Determination of the share of Se replaced by S yielding a specified density for Cd3HgSe4 (Pm)

Calculations with PBE in GPAW 26.7.0 were used to find the share of Se replaced by S at which Cd3HgSe4 (Pm) attains a density of 5.93 g/cm³, within 0.03 g/cm³. The settings available for the runs are limited to 0, 25, 50, 75 and 100 %.

The first run, at 25 %, gave 5.79 g/cm³.

As the value was too low and the direction of change was not yet known, a second run was made at 75 %. It gave 5.47 g/cm³.

A straight line through the last two runs reaches the target at about 3 %. The nearest available setting, 0 %, gave 5.93 g/cm³.

This lies within the tolerance, and the search was ended after three runs.